Let us find, among 14 films with (110) faces that contain platinum, one whose maximum atomic spin moment is 0.94 μB within 0.10 μB. We calculate the candidates one by one with PBE in GPAW 26.7.0.

We start from the density of states near the Fermi level of the candidates, which earlier calculations provide:

| candidate | crystal structure | film | DOS within 0.2 eV of the Fermi level (states/eV per atom) |
|---|---|---|---|
| Fe3Pd2Pt(110) | P4/mmm | 7.7 Å | 0.98 |
| CoPt(110) | P4/mmm | 11.4 Å | 1.27 |
| Co2PdPt(110) | Pmmm | 6.5 Å | 1.13 |
| Mn3Cu2Pt5Sb5(110) | – | 11 Å, Cu at the surface | 0.44 |
| Ni5Pt(110) | Pmmm | 4.2 Å | 1.85 |
| MnGaFePt(110) | F-43m | 6.3 Å | 1.10 |
| CoPtMo2Si2(110) | – | 8 Å, Pt at the surface | 0.53 |
| FeNi2Pt(110) | Pmmm | 4.2 Å | 1.05 |
| FeCoPt2(110) | Pmmm | 4.4 Å | 1.05 |
| NiPt(110) | P4/mmm | 3.8 Å | 1.54 |
| MnPtSb(110) | – | 11 Å, Mn at the surface | 0.40 |
| Mn3Pt5Re2Sb5(110) | – | 11 Å, Re at the surface | 0.50 |
| TiCo2Pt(110) | – | 8 Å, Pt at the surface | 1.13 |
| AlCo2Pt(110) | – | 8 Å, Pt at the surface | 1.23 |

For films with (110) faces that contain platinum, earlier results show the density of states near the Fermi level and the maximum atomic spin moment mostly moving in opposite directions, so a higher density of states near the Fermi level suggests a smaller maximum atomic spin moment. That guides our choice.

1. We start with FeCoPt2(110), which gives 3.03 μB.
2. That's above the target. Next is Ni5Pt(110), whose density of states near the Fermi level is higher at 1.85 states/eV per atom, and it gives 0.81 μB.
3. This is too low, so a crystal with a lower density of states near the Fermi level is chosen next: NiPt(110), with a density of states near the Fermi level of 1.54 states/eV per atom. It gives 0.90 μB.

The result is close enough, so the search can stop here with this crystal.